For AlHO2 (Pa-3), the question is which strain along [001] under uniaxial stress brings the minimum direct gap to 6.45 eV within 0.01 eV. Calculations with SCAN in VASP 6.6.1 were used to find out. In practice, runs were possible at the following settings and no others: 0, +0.8, +1.6 and +2.4 %.

The search began with a run at 0 %, giving 6.52 eV.

The first run used the setting at one end of the available range, and the value it gave was too high. This meant that only the settings on one side of it were left to try, so the next run used +1.6 %, which gave 6.36 eV.

The last two runs, joined by a straight line, point to about +0.70 %. At +0.8 %, the closest setting to that, the value is 6.45 eV.

The result at +0.8 %, 6.45 eV, meets the target of 6.45 eV, and the search was complete after three runs.